## A prescribed transverse strain for LiCl (rock salt) and the strain along [001] under uniaxial stress required to reach it

The strain along [001] under uniaxial stress at which the transverse strain of LiCl (rock salt) attains -0.40 %, to within 0.04 %, is to be determined. For this purpose, calculations are carried out with PBEsol using Quantum ESPRESSO. The settings open to calculation are restricted to -1.6, -0.8, +0.8 and +1.6 %.

The first run, at -1.6 %, gives 0.41 %. The value obtained so far is too high. Since a crystal that is stretched in one direction usually shrinks across it, the next run is made at +0.8 %, which gives -0.19 %. A straight line through the last two runs reaches the target at about +1.64 %. The nearest available setting is +1.6 %, which gives -0.38 %. With this result the target of -0.40 % is reached within the tolerance, and the search is ended.